Which of 11 crystals that contain cadmium has a band gap of 1.21 eV, within 0.07 eV? Candidates were calculated one at a time with r2SCAN+rVV10 in VASP. These calculations used structures relaxed previously with PBEsol. Each candidate's mean atomic mass, known beforehand, is given in the table below.

| candidate | structure | mean atomic mass (u) |
|---|---|---|
| ZnIn4CdO8 | F-43m | 54.65 |
| Zn3CdHgS5 | R3m | 66.94 |
| SrCd2As2 | P-3m1 | 92.46 |
| CdPbTeSe | R3m | 131.55 |
| ZnCdH2F2 | Cmmm | 36.30 |
| Cd2SnTeSe2 | Imm2 | 104.85 |
| CdGeAs4N2 | P-6m2 | 64.09 |
| Mg4CdS5 | I-4m2 | 36.99 |
| ZnCd2N2 | I4/mmm | 63.64 |
| Hf2CdCuO6 | R3 | 62.89 |
| AlCd3Au3As | Pmm2 | 128.76 |

Among crystals that contain cadmium, earlier results had shown that the band gap was mostly smaller where the mean atomic mass was higher. The candidates were picked with this in mind.

1. The first candidate was AlCd3Au3As, with a band gap of 0.00 eV.
2. Since the value fell short of the target, SrCd2As2, with its lower mean atomic mass of 92.46 u, was taken next, giving 0.74 eV.
3. A straight line through the last two results put the target at a mean atomic mass of about 69.40 u. Of the candidates left, Zn3CdHgS5 came nearest, at 66.94 u, and gave 1.24 eV.

Its result matched 1.21 eV within the tolerance, which made it the crystal looked for.